At which pressure does H4C4NO (C2/c) reach a minimum direct gap of 2.58 eV, within 0.01 eV? This is answered with BLYP+D3(BJ) calculations in SIESTA. The geometries used here come from an earlier relaxation with r2SCAN+D3(BJ). Only the settings 0, 1.5, 3 and 4.5 GPa are available for calculation.

At 0 GPa, the first run yields 2.66 eV. At the starting setting, which lies at one end of the range, the value came out too high. All remaining candidates lie on one side of this setting. Of these, 1.5 GPa was run next. Its result is 2.61 eV. From a straight line through the last two results, the target lies at about 2.4 GPa. The next run is at 3 GPa and gives 2.58 eV. The target is met within the tolerance. The search ends with this run.